### Finding the biaxial strain in the (10-10) plane at which InN (wurtzite) reaches a target density

For InN (wurtzite), the biaxial strain in the (10-10) plane is sought at which the density comes to 6.64 g/cm³, with a tolerance of 0.01 g/cm³. Each run is a PBE calculation in VASP. Calculations are available only at -3, -2, -1 and 0 %.

A first calculation at −2 % yields 6.80 g/cm³.

So far the value is too high. It is known that stretching a crystal usually lowers its density. The next run accordingly used 0 % and obtained 6.65 g/cm³. This result, 6.65 g/cm³ at 0 %, meets the target of 6.64 g/cm³, so the search ends after two runs.